# NiSi2 (fluorite) with the share of Ni replaced by Ru varied to match a required lattice parameter a

Task: find the share of Ni replaced by Ru that gave NiSi2 (fluorite) a lattice parameter a of 5.70 Å, to within 0.01 Å. The calculations were done with RPBE in the unnamed code. Runs could be carried out only at 0, 25, 75 and 100 %, so the search was restricted to these settings.

The first run, at 0 %, gave 5.48 Å.

With the first run at the end of the available range and its result too low, every remaining candidate lay on one side. We took 75 % next and obtained 5.64 Å.

The direction was right, though the step was too small. A run at 100 %, further along, gave 5.70 Å.

This was within the tolerance of the target, and the search ended after three runs.